**Screening single layers for a target effective hole mass**

Target effective hole mass 0.33 mₑ, tolerance 0.05 mₑ, among 15 single layers. Calculations one candidate at a time, LDA in SIESTA 5.4.2. Known minimum direct gap per candidate, taken from previous calculations:

| candidate | minimum direct gap (eV) |
|---|---|
| HfPtSe3S | 0.69 |
| GeS | 1.26 |
| HfSnO3 | 3.83 |
| GeSe | 0.97 |
| Al2SeS | 2.65 |
| GeTe | 0.83 |
| Zr3TeSeS4 | 1.02 |
| PbClF | 4.07 |
| ZrHfSe4 | 0.35 |
| PtSnSe2S2 | 1.40 |
| TiSn2S6 | 0.86 |
| PbBrF | 3.34 |
| MoSe2 | 1.61 |
| ZrSn2S6 | 1.25 |
| Sc2TeSe2 | 1.29 |

The choice of candidate relies on earlier results for single layers, in which a larger minimum direct gap mostly came with a larger effective hole mass.

First candidate: GeTe, with an effective hole mass of 0.08 mₑ. Being below the target, this result points to a crystal with a larger minimum direct gap. ZrSn2S6, whose minimum direct gap is 1.25 eV, gives 0.31 mₑ. That matches the target within tolerance. The search ends with this crystal.